**Crystals that contain arsenic and the search for a wanted band gap**

The task is to find, among 8 crystals that contain arsenic, a crystal with a band gap of 0.991 eV within 0.040 eV. We use r2SCAN+D4 in VASP 6.6.1 and treat the candidates one by one. The geometries rest on PBE, with which we relax each crystal before the calculations reported here. We know the mean atomic mass of all candidates in advance, as the table below shows.

| candidate | structure | mean atomic mass (u) |
|---|---|---|
| Ga2InSb2As | P3m1 | 95.45 |
| In2AsP | P-4m2 | 83.88 |
| In4AsP3 | P-43m | 78.39 |
| InAs | zinc blende | 94.87 |
| Al3GaSbAs2P | Amm2 | 56.66 |
| In4Sb3As | Amm2 | 112.44 |
| Li3AsO4 | Pmn2_1 | 19.97 |
| GaIn3As2P2 | P-4m2 | 78.25 |

The choice of the next candidate follows a trend seen in earlier results for crystals that contain arsenic: a higher mean atomic mass mostly comes with a smaller band gap.

For Li3AsO4, our first candidate, the calculation yields 4.782 eV. The value lies above the target. We therefore choose In2AsP, with a higher mean atomic mass of 83.88 u, and obtain 0.321 eV. The last two results, joined by a straight line, point to a mean atomic mass of about 74.28 u. Of the candidates left, GaIn3As2P2 (78.25 u) comes closest, and its calculation returns 0.407 eV. We are below the target and move to Al3GaSbAs2P, whose mean atomic mass of 56.66 u is lower. This gives 0.993 eV. The result meets the target of 0.991 eV, so this crystal is the one sought.